## Search for a target density among crystals of space group P-6m2

Which of 13 crystals of space group P-6m2 has a density of 10.0 g/cm³, within 0.5 g/cm³? To answer this, the density is calculated for one candidate at a time with MACE-MPA-0 in MACE. Listed below is the mean atomic mass of each candidate, known before the search.

```
candidate   mean atomic mass (u)
Ti4AlAsC2                     40
Mn2AsCl                       55
HfNb3C2N2                     64
WMo7N8                        60
CdAu2Pt2Ge                   162
LaDyRu6BC3                    80
HfNbAlC                       78
Ca3ZrAs2C                     53
TiAl6Co                       34
TaW4C5                        98
MnZnSe2                       70
CuScO2                        35
Cu3Pt                         96
```

Among crystals of space group P-6m2, a higher mean atomic mass has mostly gone with a higher density in earlier results. The choice of candidate follows this.

The first candidate is Mn2AsCl, with a calculated density of 4.7 g/cm³. This is too low, so a crystal with a higher mean atomic mass comes next: Cu3Pt, whose mean atomic mass is 96 u. It gives 12.1 g/cm³. From a straight line through the two latest points, a mean atomic mass of about 84 u is expected to meet the target. Next comes LaDyRu6BC3, whose mean atomic mass of 80 u is the closest available, with a result of 10.1 g/cm³. Since its value falls within the tolerance, this crystal is the one sought.